For BiSbTe3 (single layer), which share of Te replaced by Se gives an electron affinity of 5.02 eV? A result within 0.01 eV counts. We find out with PBE in VASP. Keep the available settings in mind. They are 0, 50, 83.3 and 100 %, and nothing in between.

The first run, at 83.3 %, gives 4.99 eV. That is too low. One run does not tell us which way to go, so we try a second setting, 50 %. It gives 4.87 eV.

This step took us further from the target. The next setting is 100 %, on the other side. There we get 5.02 eV. Good, that is within the tolerance. No more runs are needed.

For reference, the table collects every run described so far. They appear in the order they were made.

```
share replaced (%)	electron affinity (eV)
83.3	4.99
50	4.87
100	5.02
```